At which shear strain between [100] and [010] does the minimum direct gap of AlGa3P4 (Pmm2) reach 2.538 eV, within 0.008 eV? I answered this with GLLB-SC calculations in GPAW 26.7.0. All structures come from an earlier relaxation with PBEsol. The only settings available for runs are 0, +1.12, +2.25 and +3.38 %.

I started at 0 %, which gives 2.645 eV. The next run uses +1.12 % and gives 2.611 eV. I chose it because the first run, made at the extreme setting, gave a result that was too high, so only settings on one side were left. Drawing a straight line through the last two results puts the target near +3.5 %. So next is +3.38 %, giving 2.478 eV. A straight line through the last two runs reaches the target at about +2.4 %. The nearest setting available is +2.25 %, which gives 2.534 eV. This meets the target of 2.538 eV within the tolerance, and I stopped after four runs.